Which of 8 crystals that contain nitrogen has an effective electron mass of 0.28 mₑ, within 0.01 mₑ? To answer this, the effective electron mass was calculated one candidate at a time using BLYP in VASP 6.6.1. Before these calculations, the structures of the crystals had been relaxed with a different method, r2SCAN.

Earlier calculations provide the band gap of all the candidates, and these values are collected in the following table.

```
candidate  structure  band gap (eV)
SiGe5N8           Pm           2.65
SiGe3N4O2         P1           3.44
Ge3N4          Fd-3m           2.29
Hf2GeN4         Imma           1.02
Hf3N4          Fd-3m           0.96
Sc3In2N5        Immm           1.07
Hf5GeN8         R-3m           0.71
HfGe2N4       spinel           2.47
```

The choice of candidates was guided by earlier results for crystals that contain nitrogen, which show that those with a larger band gap mostly have a larger effective electron mass as well.

The first calculation was done for Ge3N4, and the result is 0.33 mₑ.

The result is too high, which points to a smaller band gap. The next candidate is therefore Sc3In2N5, with a band gap of 1.07 eV, and it gives 0.32 mₑ.

As this is too high, a crystal with a smaller band gap was needed, so Hf5GeN8 (band gap of 0.71 eV) came next and gave 0.28 mₑ.

This is close enough to the target of 0.28 mₑ, so this crystal is the one that was sought, found after three runs.